### Which of the single layers has the electron affinity I need

Among 13 single layers, I wanted one with an electron affinity of 2.755 eV, to within 0.100 eV. The electron affinity was calculated with PBE+D3(BJ) in Quantum ESPRESSO for one candidate at a time.

The band gap of each candidate is already known from earlier calculations, and I list it in the table below.

| candidate | band gap (eV) |
|---|---|
| Bi2S3 | 1.2 |
| Na2SnH6O6 | 3.9 |
| In2S3 | 1.1 |
| LiGaCl4 | 3.3 |
| Zn2PCl | 0.2 |
| SiGeP2 | 1.6 |
| CdBr2 | 3.3 |
| GaTeCl | 2.3 |
| BiSb5Te9 | 0.8 |
| K2Pb3C3O9F2 | 3.2 |
| Bi4Te3S3 | 0.5 |
| BiSb3Te2Se4 | 0.9 |
| MgI2 | 3.6 |

Among single layers, a larger band gap has mostly gone with a smaller electron affinity in earlier results, so I let that guide which candidate to try.

I began with BiSb3Te2Se4 and got 4.635 eV.

That is too high, so next is a crystal with a larger band gap: LiGaCl4, with 3.3 eV. It gives 4.476 eV.

Since the result is above the target, I picked Na2SnH6O6, with a larger band gap of 3.9 eV. Its result is 2.071 eV.

Linear estimate: band gap of about 3.7 eV. Nearest candidate left: MgI2 (3.6 eV), result 2.712 eV.

This is the crystal I was looking for, so the search ends here.